This search looks for the shear strain between [100] and [010] that gives In2Ag3Sn2 (C2/m) a mean nearest-neighbour distance of 2.9508 Å, within 0.0004 Å. All runs use PBE in GPAW 26.7.0. Calculations can be done for 0, +0.75, +1.5 and +2.25 % and for no other settings.

At +1.5 %, the first calculation gives 2.9472 Å. This is too low. One run does not show which way to go, so a second run is made at +2.25 %. It gives 2.9434 Å. Drawing a straight line through the two latest runs points to about +0.79 %. So the next run is at +0.75 %, which gives 2.9511 Å. This is close enough. The search is complete after three runs.